**Sb2Te3 (R-3m): biaxial strain in the (0001) plane required for a given volume per atom**

Task: find the biaxial strain in the (0001) plane at which Sb2Te3 (R-3m) has a volume per atom of 32.5 Å³ (tolerance 0.1 Å³). Method: r2SCAN+rVV10, in VASP 6.6.1. Restriction: the setting is limited to -1.5, -1, -0.5 and 0 %.

Run 1 (0 %): 33.0 Å³.

Result so far: too high. Known relation: stretching a crystal usually gives it more volume. Next setting accordingly: -0.5 %. Value: 32.8 Å³.

The step helped but fell short. Going further, to -1 %, gives 32.7 Å³.

Right direction, too short. Next run at -1.5 %: 32.5 Å³.

The target is 32.5 Å³, and this result is within the tolerance. Total: four runs.